The task is to find which of 13 crystals of four elements has a formation energy of -2.08 eV/atom, within 0.10 eV/atom. The formation energy is calculated for one candidate at a time with r2SCAN in VASP.

Values of mean nearest-neighbour distance for the candidates, as obtained in earlier calculations, are collected below.

```json
[
  {"candidate": "Na3ScBr4F2 (I4/mmm)", "mean nearest-neighbour distance (Å)": 2.4394},
  {"candidate": "CoIrRuW (Pmmm)", "mean nearest-neighbour distance (Å)": 2.6431},
  {"candidate": "LuTiSi2O7 (C2/c)", "mean nearest-neighbour distance (Å)": 1.7167},
  {"candidate": "Ga2InAsP2 (I-4m2)", "mean nearest-neighbour distance (Å)": 2.4240},
  {"candidate": "CrW2MoN4 (P3m1)", "mean nearest-neighbour distance (Å)": 2.1227},
  {"candidate": "Cu2ZnSnS4 (I-42m)", "mean nearest-neighbour distance (Å)": 2.3201},
  {"candidate": "HfTiPC (P3m1)", "mean nearest-neighbour distance (Å)": 2.3177},
  {"candidate": "HfSnSO2 (P4/mmm)", "mean nearest-neighbour distance (Å)": 2.3123},
  {"candidate": "LaLuAl2O6 (Pm)", "mean nearest-neighbour distance (Å)": 1.9387},
  {"candidate": "AlIn3P2O10 (P1)", "mean nearest-neighbour distance (Å)": 1.6944},
  {"candidate": "AlInBiP (P3m1)", "mean nearest-neighbour distance (Å)": 2.5163},
  {"candidate": "ZrW3Si4Ge (Cm)", "mean nearest-neighbour distance (Å)": 2.6094},
  {"candidate": "Sr2MnMoO6 (Fm-3m)", "mean nearest-neighbour distance (Å)": 2.1173}
]
```

Earlier results for crystals of four elements show that those with a larger mean nearest-neighbour distance mostly have a higher formation energy. This guides the choice of candidates.

The first calculation, for Cu2ZnSnS4, gives -0.58 eV/atom.

This is above the target, so a crystal with a smaller mean nearest-neighbour distance is taken next: LaLuAl2O6, with a mean nearest-neighbour distance of 1.9387 Å. It gives -3.37 eV/atom.

Joining the two latest results by a straight line gives a mean nearest-neighbour distance of roughly 2.1150 Å for the target. Among those left, Sr2MnMoO6, with 2.1173 Å, lies nearest. Its result is -2.70 eV/atom.

A linear estimate from the last two results puts the target near a mean nearest-neighbour distance of 2.2826 Å. The nearest remaining candidate is HfSnSO2 (2.3123 Å), which yields -2.11 eV/atom.

With this result the target of -2.08 eV/atom is met within the tolerance, and the search among the crystals ends here.